The search covers 10 crystals of two elements and seeks a band gap of 0.9 eV, within 0.2 eV. Each step is one revPBE+D3(BJ) calculation in GPAW 26.7.0. Before these calculations, each structure was relaxed with PBE.

The mean atomic mass of each candidate is already known:

\begin{tabular}{lr}
\hline
candidate & mean atomic mass (u) \\
\hline
BeO (wurtzite) & 12.51 \\
BSb (zinc blende) & 66.28 \\
InP (wurtzite) & 72.90 \\
Na2O (Pn-3m) & 20.66 \\
InSb (zinc blende) & 118.29 \\
AlAs (zinc blende) & 50.95 \\
ZnS (P6\_3mc) & 48.72 \\
In2O (Pn-3m) & 81.88 \\
GaP (zinc blende) & 50.35 \\
BeS (wurtzite) & 20.54 \\
\hline
\end{tabular}

Earlier results for crystals of two elements show that those with a higher mean atomic mass mostly have a smaller band gap. This guides the choice.

In2O is calculated first and gives 0.0 eV. To raise the result, the next crystal has a lower mean atomic mass: InP, 72.90 u, giving 0.6 eV. Linear estimate from the last two results: mean atomic mass about 68.41 u. The nearest remaining candidate, BSb at 66.28 u, gives 0.8 eV. That is the crystal we were looking for, found after three runs.